**Adjusting the biaxial strain in the plane normal to [001] to set the volume per atom of TiB2 (P6/mmm)**

Calculations with PBE in the unnamed plane-wave code were made to find at which biaxial strain in the plane normal to [001] the volume per atom of TiB2 (P6/mmm) would come to 8.81 Å³, with a tolerance of 0.03 Å³. No settings other than -3, -0.5, 0, +0.5 and +2 % could be used for the runs.

At 0 %, the first calculation yielded 8.56 Å³.

So far the result had been too low. It is known that stretching a crystal usually gives it more volume. The search therefore moved to +0.5 %, and this gave 8.62 Å³.

A straight line through the two most recent runs met the target at roughly +2.08 %. Since +2 % was the nearest available setting, it was taken next. It gave 8.83 Å³.

With this value inside the tolerance, the search was complete after three runs.